# Screening crystals of space group P1 that contain nitrogen for a given band gap

The task is to find, among 12 crystals of space group P1 that contain nitrogen, a crystal with a band gap of 1.6 eV, within 0.1 eV. We calculate the band gap for one candidate after another, with r2SCAN in GPAW 26.7.0. For every candidate the mean atomic mass is known in advance, as listed below.

```
candidate	mean atomic mass (u)
Mg3Si2Ge2SnN8	31.57
Zn4Si3GeN8	33.15
ZnCd5W2N8	69.20
Si5Ge7N16	31.18
YZn2InSi2N6	39.56
MgZnSiGeN4	30.80
Si3GeN4O2	24.49
Ta6NbSbN8O8	64.18
Zn5CdW2N8	57.44
Si6Ge3Sn3N16	34.52
Cd4Si3GeN8	44.91
MgZn3Si2Ge2N8	33.37
```

To choose among the candidates, we use a trend seen in earlier results for crystals of space group P1 that contain nitrogen: those with a higher mean atomic mass mostly show a smaller band gap. The first candidate is Si6Ge3Sn3N16, and its band gap comes out as 3.2 eV. Since the value is too high, the next candidate should have a higher mean atomic mass. We take Zn5CdW2N8, with 57.44 u, which gives 2.6 eV. That lies above the target, so we look for a higher mean atomic mass. The choice is ZnCd5W2N8, whose mean atomic mass is 69.20 u, and the result is 1.6 eV. With this, the target of 1.6 eV is met, and the search among the crystals ends.